Screening crystals of space group P3m1 for a target band gap

Calculations with revPBE+D3(BJ) in VASP were made, one candidate at a time, to find which of 10 crystals of space group P3m1 reached a band gap of 2.849 eV, within 0.100 eV.

Before the search, the mean nearest-neighbour distance of every candidate was available from earlier work, and these values were tabulated as follows.

```
candidate    mean nearest-neighbour distance (Å)
Ge3Sn                                       2.54
CaZn5O6                                     2.00
Ge3Pb                                       2.57
Al2Ga3InAs6                                 2.46
BaAlSiH                                     2.13
Li2BrCl                                     2.36
SiGe3O8                                     1.69
Al2Ga3InN6                                  1.93
CaGaGeH                                     2.08
Al2Ga3InP6                                  2.36
```

Among crystals of space group P3m1, earlier results had shown that a larger mean nearest-neighbour distance was mostly accompanied by a smaller band gap. I used this to choose the next candidate.

For the first candidate, CaZn5O6, the calculation gave a band gap of 0.947 eV.

The result was too low. A candidate with a smaller mean nearest-neighbour distance was therefore chosen, SiGe3O8 at 1.69 Å, and it gave 2.829 eV.

This was the crystal that had been sought, and the search ended there.